Matching a target elastic constant C44 within crystals with the cubic perovskite structure that contain oxygen

I search 10 crystals with the cubic perovskite structure that contain oxygen for an elastic constant C44 of 63 GPa ± 2 GPa, calculating one candidate after another with MACE-MPA-0 in MACE 0.3.16. Earlier calculations give the volume per atom of each candidate:

| candidate | volume per atom (Å³) |
|---|---|
| CaNbO3 | 13.17 |
| SrPbO3 | 15.75 |
| YTiO3 | 11.85 |
| AlRuO3 | 9.79 |
| CaSiO3 | 9.35 |
| BaZrO3 | 15.42 |
| AlGaO3 | 10.23 |
| SrNbO3 | 13.57 |
| BaNbO3 | 14.30 |
| NbPbO3 | 13.95 |

Guide for the choice: in earlier results for crystals with the cubic perovskite structure that contain oxygen, crystals with a larger volume per atom have mostly had a lower elastic constant C44. The first candidate is CaNbO3, and its elastic constant C44 comes out as 38 GPa. Below the target, so the next candidate should have a smaller volume per atom. YTiO3, at 11.85 Å³, gives 63 GPa. It matches the target of 63 GPa, and I stop after two runs.